**Locating a desired work function among sheets that contain molybdenum**

This search covered 11 sheets that contain molybdenum and sought a work function of 5.878 eV, within 0.090 eV. Each candidate was calculated individually with PBEsol using the unnamed code.

Prior calculations supplied the mean nearest-neighbour distance for the candidates, which is tabulated as follows.

| candidate | mean nearest-neighbour distance (Å) |
|---|---|
| NbMoTe4 | 2.73 |
| ReW2MoSe8 | 2.51 |
| TaMo3S8 | 2.40 |
| TaMoS4 | 2.41 |
| Nb2W2MoS10 | 2.40 |
| WMoTe2Se2 | 2.60 |
| ReW2MoSe4S4 | 2.43 |
| W2MoSn2S10 | 2.42 |
| Hf2TiMoS8 | 2.44 |
| Ti2W2MoS10 | 2.39 |
| ZrW2MoSe8 | 2.54 |

Earlier results for sheets that contain molybdenum showed that those with a larger mean nearest-neighbour distance mostly had a smaller work function. This trend guided the choice of candidates.

1. For NbMoTe4, calculated first, the work function came out as 5.025 eV.
2. Since the value fell short of the target, the next candidate was chosen with a smaller mean nearest-neighbour distance. The calculation for WMoTe2Se2 (2.60 Å) yielded 4.624 eV.
3. The calculation for WMoTe2Se2 departed from the rule of thumb and moved the result away from the target, showing that more than the mean nearest-neighbour distance mattered. We continued the search. As the result was too low, ReW2MoSe4S4 followed, with a smaller mean nearest-neighbour distance of 2.43 Å. It gave 3.852 eV.
4. The value for ReW2MoSe4S4 did not follow the rule of thumb and lay further from the target. The mean nearest-neighbour distance alone thus did not decide the outcome, and the search proceeded. Since the value fell short of the target, the next candidate was chosen with a smaller mean nearest-neighbour distance. The calculation for TaMo3S8 (2.40 Å) yielded 5.934 eV.

The search among crystals ended here, as this candidate matched the target within the tolerance.